We search for the biaxial strain in the (0001) plane at which the band gap of LiNbO3 (R-3c) equals 2.427 eV within 0.008 eV, using PBEsol in VASP 6.6.1. Runs can only be done at -3, -1.5, 0, +1.5 and +3 %. Nothing in between is available.

At 0 %, the first calculation yields 2.537 eV. This is too high, and a single run does not show which way to go. A second run at -1.5 % gives 2.570 eV. Moving in the opposite direction, to +1.5 %, gives 2.488 eV. From a linear estimate through the last two points, the target lies near +3.7 %. The closest available setting, +3 %, yields 2.423 eV. That is close enough to the target of 2.427 eV, so the search stops here after four runs.